For Mo4Te5S3 (Pm), the share of Te replaced by Se is varied until the lattice parameter b comes to 3.390 Å, within 0.007 Å. The calculations use rev-vdW-DF2 in VASP. The choice of setting is restricted to 0, 20, 60, 80 and 100 %.

A first calculation at 60 % yields 3.309 Å.

This is under the target. A second point is needed to see which way to move, so the next run is at 100 %: 3.251 Å.

A straight line through the last two runs reaches the target at about 4 %. The nearest available setting is 0 %, which gives 3.394 Å.

That meets the target of 3.390 Å. Search complete.